Calculations with PBEsol in Quantum ESPRESSO 7.5 are used to find the pressure at which the entropy at 298 K of AlRu (CsCl type) equals 24.4 J/(K·mol of atoms) within 0.1 J/(K·mol of atoms). Runs are restricted to 0, 3, 6 and 12 GPa, and the search is confined to these settings.

The first run, at 0 GPa, gives 25.4 J/(K·mol of atoms).

The opening run, at the extreme setting, gave a value above the target. That leaves settings on a single side, and 6 GPa came next, with a result of 24.4 J/(K·mol of atoms). That result is within the tolerance, and the search stops after two runs.